The aim is to find, among 10 crystals of four elements, one with an effective electron mass of 0.412 mₑ within 0.090 mₑ. Candidates are calculated one after the other with vdW-DF2 in SIESTA 5.4.2. The structures used here had been relaxed with r2SCAN in a previous step.

The following table gives each candidate with its band gap, taken from earlier calculations.

\begin{tabular}{lrr}
\hline
candidate & structure & band gap (eV) \\
\hline
ScAlIn2N4 & Cm & 1.6 \\
Lu2TaNbO8 & P2 & 3.5 \\
Zn2CdTe2Se & Cm & 0.6 \\
Ba3ZrSn2O9 & P4/mmm & 1.3 \\
Ba3ZrHf2O9 & P4/mmm & 3.4 \\
Sc2TaBiO8 & I-4 & 1.7 \\
Al3BAs2P2 & Pm & 1.0 \\
Sc2TaNbO8 & I-4 & 3.3 \\
Sc3Al2InN6 & Pmm2 & 1.1 \\
K2NbSbO6 & Amm2 & 0.5 \\
\hline
\end{tabular}

Since earlier results for crystals of four elements mostly pair a larger band gap with a larger effective electron mass, the candidates are chosen accordingly.

Starting with Ba3ZrHf2O9, the result is 0.536 mₑ. This is too high, so a crystal with a smaller band gap is next: Sc2TaBiO8, with a band gap of 1.7 eV. It gives 1.573 mₑ. The result for Sc2TaBiO8 moved away from the target, against the rule of thumb, so the band gap is not all that counts. The search continues. Being above the target, this calls for a smaller band gap. K2NbSbO6, at 0.5 eV, gives 0.252 mₑ. From a straight line through the two latest results, the target corresponds to a band gap of roughly 0.6 eV. Among the remaining crystals, Zn2CdTe2Se (0.6 eV) is closest. Its result is 0.060 mₑ. Contrary to the rule of thumb, Zn2CdTe2Se lies further from the target. The band gap alone does not decide the result, and the search goes on. Being below the target, this calls for a larger band gap. Al3BAs2P2, at 1.0 eV, gives 0.390 mₑ. This crystal satisfies the tolerance and is the one looked for, and the search concludes after five runs.